**Screening crystals of space group Pm for a chosen bulk modulus**

This section records a search among 12 crystals of space group Pm for one with a bulk modulus of 168.7 GPa, within 5.0 GPa. Each candidate was calculated in turn with r2SCAN in the unnamed code. Earlier calculations give the mean nearest-neighbour distance of all candidates, as listed below.

| candidate | mean nearest-neighbour distance (Å) |
|---|---|
| Ga4Sb2AsP | 2.466 |
| Y3AlN4 | 2.087 |
| Ga3AlN4 | 1.916 |
| Gd3YSc4O12 | 2.124 |
| Li6AsPO8 | 1.738 |
| Al4As3P | 2.417 |
| Al2In2SbAs3 | 2.526 |
| In4SbAsP2 | 2.605 |
| GaIn3P4 | 2.461 |
| NiPt3Si4 | 2.370 |
| Sc3AlN4 | 2.031 |
| AlInBiAs | 2.606 |

For crystals of space group Pm, earlier results indicate that a larger mean nearest-neighbour distance mostly goes with a smaller value of bulk modulus, and I chose the candidates with this in mind.

A first run for AlInBiAs gives 50.2 GPa. That is too low, so I turned next to a crystal with a smaller mean nearest-neighbour distance: Sc3AlN4, whose mean nearest-neighbour distance is 2.031 Å. It gives 168.0 GPa. I therefore take this crystal as the answer to the search, after two runs in total.